# Looking among crystals that contain boron for a given band gap

The question is which of 13 crystals that contain boron has a band gap of 0.926 eV, within 0.100 eV. We calculate the band gap one candidate at a time, with PBE in PySCF. For the structures themselves we relied on a previous relaxation with PBEsol.

For every candidate we already have the mean atomic mass, and the table gives it.

```
candidate         mean atomic mass (u)
ScB3N4 (P-43m)                      17
LaB6 (Pm-3m)                        29
B2SbP (P-4m2)                       44
AlB3As4 (P-43m)                     45
B3SbN4 (P-43m)                      26
AlB3N4 (P-43m)                      14
InBAs2 (P-4m2)                      69
In3BN4 (P3m1)                       51
Al3BAs4 (P-43m)                     49
ZrHf2B2C (P3m1)                     80
LaIr3B2 (P6/mmm)                   123
GdCo3B2 (P6/mmm)                    59
AlB3P4 (P-43m)                      23
```

Among crystals that contain boron, a higher mean atomic mass has mostly gone with a smaller band gap in earlier results. We use this to decide which candidate to try.

Our first choice is GdCo3B2. The result is 0.000 eV. That is too low, so we turn to a crystal with a lower mean atomic mass: LaB6, whose mean atomic mass is 29 u. It gives 0.000 eV. The value falls short, so we go to AlB3N4, whose mean atomic mass of 14 u is lower. We obtain 3.631 eV. The straight line through the two most recent results meets the target at a mean atomic mass near 25 u. So B3SbN4 is next, at 26 u, and it gives 0.000 eV. If we draw a straight line through the last two results, the target falls at a mean atomic mass of roughly 23 u. The closest candidate left is AlB3P4, at 23 u, which yields 0.973 eV. The search is complete after five runs, since this crystal meets the requirement.